The question here is at which strain along [1-100] under uniaxial stress the uniaxial stress of MoS2 (R3m) reaches 2.16 GPa, within 0.40 GPa, and we answer it with LDA+SOC calculations in the unnamed plane-wave code. The calculations can only be carried out at -2, -1, +1 and +2 %, so the answer has to come from among these settings.

The search begins at -1 %, where the value is -2.30 GPa.

Our current value is too low. Physics points the way here: more stretching needs more tensile stress. Following that, we moved to +2 % and obtained 4.25 GPa.

From a straight line through the previous two points, the target should lie at roughly +1.0 %. Running at the nearest setting, +1 %, gives 2.18 GPa.

That is close enough to the target of 2.16 GPa, and no further runs are needed.